Finding a target minimum direct gap among crystals that contain germanium

Which of 13 crystals that contain germanium has a minimum direct gap of 2.95 eV, within 0.10 eV? The minimum direct gap was calculated with HSE06 in the unnamed code, one candidate at a time. Be aware that the structures were not relaxed with the same method. The relaxation was done earlier with r2SCAN+rVV10.

The mean atomic mass of every candidate is already known and is listed below.

| candidate | mean atomic mass (u) |
|---|---|
| GePS3 (Pc) | 40 |
| Ge2As2Te5 (P-3m1) | 104 |
| GeBi2Se4 (R3m) | 115 |
| Ga2GeSb2S7 (P3m1) | 57 |
| ScGe2SbS5 (P3m1) | 52 |
| HgGeS (P3m1) | 102 |
| GeBi2Te4 (R-3m) | 143 |
| GeSb2Te4 (R3m) | 118 |
| AlGeTe3 (P-31m) | 96 |
| Sc2GeSe4 (R3m) | 68 |
| ZnGe2H6 (P2_1/c) | 24 |
| GeBiSbTe4 (R3m) | 131 |
| GeBi2Te4 (R3m) | 143 |

Within crystals that contain germanium, the mean atomic mass and the minimum direct gap have mostly moved in opposite directions in earlier results: a higher mean atomic mass, a smaller minimum direct gap. That helps decide where to look.

1. First in line is GeSb2Te4. Its minimum direct gap is 0.45 eV.
2. Too low, so we looked for a lower mean atomic mass. The choice is GePS3, whose mean atomic mass is 40 u, and the result is 2.97 eV.

The search is finished: this is the crystal that was sought, found after two runs.